You want to know which of 11 films with (110) faces comes to an ionisation energy of 3.93 eV, give or take 0.10 eV. I work through them one at a time with r2SCAN in VASP. For the structures, I rely on relaxations done with PBEsol before the present calculations. The band gap of each candidate is known from earlier calculations and appears in the table below.

| candidate | crystal structure | film | band gap (eV) |
|---|---|---|---|
| TiSnS4(110) | Imma | 10.0 Å | 1.14 |
| ScInN2(110) | P4/mmm | 9.1 Å | 0.42 |
| BP(110) | zinc blende | 19.2 Å | 0.62 |
| SiGe(110) | zinc blende | 7.9 Å, H-capped | 1.48 |
| GaP(110) | zinc blende | 11.5 Å | 1.38 |
| Cd2As2O7(110) | – | 11 Å, O at the surface | 2.57 |
| ZnSnSbAs(110) | – | 9 Å, As at the surface | 0.45 |
| MgO(110) | rock salt | 4.5 Å | 1.84 |
| ZrSiO4(110) | – | 9 Å, O at the surface | 4.82 |
| HfSiO4(110) | I4_1/amd | 9.3 Å | 5.08 |
| MgSiN2(110) | – | 10 Å, Mg at the surface | 3.14 |

The choice follows a trend from earlier results for films with (110) faces: a larger band gap mostly comes with a higher ionisation energy.

1. I start with ZnSnSbAs(110), which gives 4.93 eV.
2. That is too high, so I take a crystal with a smaller band gap next: ScInN2(110), whose band gap is 0.42 eV. It gives 3.88 eV.

This lies within the tolerance, so the search ends with this crystal after two runs.